# A crystal with the wanted effective electron mass among crystals that contain zirconium

Among 9 crystals that contain zirconium, I looked for one with an effective electron mass of 0.31 mₑ, within 0.02 mₑ, calculating one at a time with LDA in SIESTA. For the geometries, I used structures relaxed with PBE.

From calculations done before, the minimum direct gap of each candidate is as follows:

```
candidate  structure  minimum direct gap (eV)
Zr2SiGeO8       Pmmm                      0.8
ZrHfSnO6        P3m1                      2.8
LiYZr2O6        Amm2                      3.8
ZrSi4GeN8         Pm                      2.5
ZrHf3O8         Pmm2                      4.3
Sr2ZrHfO6       I4/m                      3.7
ZrGeO4          Cmmm                      1.0
ZrSiGe2O6     P4/mmm                      1.2
ZrSiO4         F-43m                      5.2
```

The guide here was a trend from earlier results for crystals that contain zirconium, in which a larger minimum direct gap mostly comes with a larger effective electron mass. Starting with ZrSi4GeN8, I got an effective electron mass of 0.81 mₑ. To bring the value down, I chose Zr2SiGeO8, with a smaller minimum direct gap of 0.8 eV, and it gave 0.32 mₑ. Since this is within the tolerance, this crystal is the answer, found after two runs.